**Tuning the minimum direct gap of Al4SbAs2P (Pmm2) by strain along [100] under uniaxial stress**

Find the strain along [100] under uniaxial stress at which Al4SbAs2P (Pmm2) has a minimum direct gap of 0.893 eV, within 0.005 eV. The runs use PBE in Quantum ESPRESSO 7.5. The search is restricted to 0, +0.8, +1.6 and +2.4 %, since no other settings can be run.

Run 1, at 0 %, gives 0.847 eV. An end setting was used first and its value is too low. Only one side is left to search, and +1.6 % comes next, with 0.925 eV.

A linear estimate gives about +0.94 %. The nearest setting that can be run is +0.8 %. It gives 0.891 eV. This is within the tolerance, and the search stops here, after three runs.